At what biaxial strain in the (001) plane does HfTa2Nb2C5 (Cm) arrive at a volume per atom of 11.310 Å³, give or take 0.020 Å³? The search below answers this with PBEsol calculations in the unnamed code. Because runs can only be performed at -0.8, 0, +0.8 and +1.6 %, the question comes down to choosing among these settings.

The search begins at 0 %, where the result is 11.189 Å³. So far the result is too low. Physics offers a guide here: stretching a crystal usually gives it more volume. Following that hint, the next run uses +1.6 % and yields 11.459 Å³. Fitting a straight line to the last two points puts the target near +0.72 %. At +0.8 %, the nearest setting available, the result is 11.323 Å³. This is within the tolerance of the target value, so no further runs are needed.